Setting the volume per atom of ZrO2 (P2_1/c) through the choice of share of Zr replaced by Hf

At which share of Zr replaced by Hf does the volume per atom of ZrO2 (P2_1/c) reach 11.82 Å³, within 0.03 Å³? MACE-MPA-0+D3(BJ) calculations in MACE 0.3.16 answer this. The available settings are 0, 25, 50, 75 and 100 %, and no others.

A first calculation at 100 % yields 11.57 Å³. The first run used an end setting of the range and its result was too low, so only settings on one side remain. The next is 75 %, which gives 11.70 Å³. The linear estimate from the last two runs is about 52 %, so the next run is at 50 %, the closest available setting: 11.82 Å³. That meets the target 11.82 Å³ within the tolerance. Search complete after three runs.